Among 12 crystals that contain magnesium, one with a volume per atom of 12.8 Å³ to within 0.1 Å³ is sought. Candidates are calculated one after another, using PBE+U in SIESTA. The mean atomic mass of each candidate is already known and is listed below.

| candidate | mean atomic mass (u) |
|---|---|
| Mg2TiO4 (spinel) | 22.92 |
| Mg2CrSO8 (Amm2) | 21.72 |
| MgTi2CdO6 (R3) | 32.84 |
| Mg2CrWO8 (Amm2) | 34.37 |
| MgTiO3 (R3c) | 24.03 |
| MgTiO3 (R-3) | 24.03 |
| CsMgF3 (cubic perovskite) | 42.84 |
| MgGeO3 (R-3) | 28.99 |
| MgO (rock salt) | 20.15 |
| Mg2TiGeO6 (R3) | 26.51 |
| Mg2SnO4 (spinel) | 33.05 |
| Mg2CrMoO8 (Amm2) | 27.05 |

Earlier results show that for crystals that contain magnesium the volume per atom is mostly larger when the mean atomic mass is higher. The choice of candidates follows this trend. The search begins with MgTiO3 (R-3), which gives 10.7 Å³. Since the value falls short of the target, the search moves to a higher mean atomic mass and takes MgTi2CdO6 (32.84 u). Its result is 11.3 Å³. The result is too low. The next candidate therefore has a higher mean atomic mass: CsMgF3, at 42.84 u, which gives 15.2 Å³. The last two results, taken on a straight line, reach the target at a mean atomic mass of approximately 36.69 u. The candidate closest to this value is Mg2CrWO8 (34.37 u), for which the result is 13.3 Å³. A linear estimate from the last two results puts the target near a mean atomic mass of 32.14 u. The nearest remaining candidate is Mg2SnO4 (33.05 u), which yields 11.9 Å³. The search concludes with no crystal identified. By the guiding rule and the values obtained in five runs, the mean atomic mass of the wanted crystal should lie between 33.05 u and 34.37 u. Among the candidates not yet tried, none has a mean atomic mass in that range. Of the results, Mg2CrWO8 came closest, at 13.3 Å³.